On the choice of share of In replaced by Al that gives Ga5In3As8 (Cm) a desired volume per atom

This section follows a search for the share of In replaced by Al that gives Ga5In3As8 (Cm) a volume per atom of 24.075 Å³, within 0.100 Å³, the volume per atom being calculated with r2SCAN in VASP 6.6.1. It should be kept in mind that the available settings are restricted to 0, 33.3, 66.7 and 100 %, and no calculation can be performed between or beyond them.

A first calculation at 100 % yields 22.799 Å³.

Since the first run used a boundary setting and fell short of the target, there was no choice about the direction in which to proceed. The following run, with 66.7 %, gave 23.441 Å³.

A linear estimate from the last two results places the target at about 34 %, so the next run is made at 33.3 %, the closest setting available, and gives 24.122 Å³.

This lies within the tolerance, and the search ends here.